Share of Hg replaced by Cd as a control parameter for the maximum zone-centre vibration frequency of HgTe (zinc blende)

The aim was to identify the share of Hg replaced by Cd at which HgTe (zinc blende) has a maximum zone-centre vibration frequency of 152.2 cm⁻¹, within 0.2 cm⁻¹. To this end, SevenNet-l3i5+D3(BJ) calculations were carried out with SevenNet. The search is limited to the values 0, 25, 50, 75 and 100 %, at which calculations can be performed.

The first calculation, performed at 75 %, yielded 151.7 cm⁻¹. The first result is below the target, so a second point at 25 % was calculated to find the direction of change. A value of 145.1 cm⁻¹ was obtained.

The direction of the last step was incorrect, and the next run was therefore performed at 100 %. A value of 152.1 cm⁻¹ was found. With this value, the target is reproduced within the tolerance, and the search was terminated.